Finding the pressure that gives GaGeBiS4 (I-4m2) a chosen volume per atom

At what pressure does the volume per atom of GaGeBiS4 (I-4m2) reach 21.67 Å³, to within 0.03 Å³? We answer this with calculations using PET-OMat-S in UPET. We can carry out runs at 0, 0.5, 1 and 1.5 GPa and at no other settings.

The search opens with a run at 0 GPa, which gives 22.26 Å³. So far the value is too high. Physics gives a clear hint here: pressure lowers the volume per atom. Following that hint, we move to 1 GPa and obtain 21.86 Å³. By a straight-line estimate from the two latest runs, we need about 1.47 GPa. The closest setting is 1.5 GPa, which gives 21.68 Å³. That is close enough to the target of 21.67 Å³, so we stop.